The task is to find, among 13 crystals that contain germanium, one whose effective electron mass equals 0.241 mₑ to within 0.010 mₑ. Candidates are calculated one after another with LDA, using VASP. The geometries were not optimised in these calculations but taken from an earlier relaxation with rVV10.

Earlier calculations provide the band gap of each candidate, as listed below.

\begin{tabular}{lrr}
\hline
candidate & structure & band gap (eV) \\
\hline
Ge4TeSeSO & Pm & 0.3 \\
Ge5Sn2PbTe2Se6 & Cm & 0.6 \\
HfGe3Sn2O9 & P4mm & 1.5 \\
MgGeO2 & P4/nmm & 1.4 \\
HfTi2Ge3O9 & P4mm & 1.5 \\
GePbO2 & P4/nmm & 1.2 \\
Ge4PbTe4S & R3m & 0.7 \\
Ge2BrN & Pmn2\_1 & 0.9 \\
Ge4SnTe4S & R3m & 0.6 \\
MgGeSn2O4 & Pm & 1.0 \\
ZnGeO2 & P4/nmm & 1.1 \\
GeSnBi2Sb2S8 & R3m & 0.5 \\
GeSnO2 & Cmc2\_1 & 1.4 \\
\hline
\end{tabular}

Earlier results for crystals that contain germanium show that those with a larger band gap mostly also have a larger effective electron mass, and this guides the choice among the candidates. The first calculation, for Ge5Sn2PbTe2Se6, yields 0.275 mₑ. The last result lies above the target, which points to a crystal with a smaller band gap. GeSnBi2Sb2S8, at 0.5 eV, produces 0.251 mₑ. This is the crystal the search was meant to find, and it took two runs to reach it.